# Finding the biaxial strain in the (0001) plane at which Ge7Sn (R3) reaches a set volume per atom

Search over biaxial strain in the (0001) plane for Ge7Sn (R3). Target volume per atom: 22.538 Å³ within 0.040 Å³. Each run is a PET-MAD-S 1.6 calculation in UPET 0.3.1. The available settings are 0, +1.2, +2.4 and +3.6 %. No others can be run.

Starting point: 0 %. Result: 22.425 Å³. The result is too low. From physics, stretching a crystal usually gives it more volume. That points to +2.4 % as the next setting. +2.4 % gives 22.942 Å³. The results at 0 % and +2.4 % lie on either side of the target. +1.2 % sits between them and gives 22.635 Å³. 0 % and +1.2 % are adjacent settings. Their results bracket the target of 22.538 Å³. Neither lies within the tolerance. The nearer one is +1.2 %, giving 22.635 Å³. The target would be reached at about +0.6 % on a straight line between them.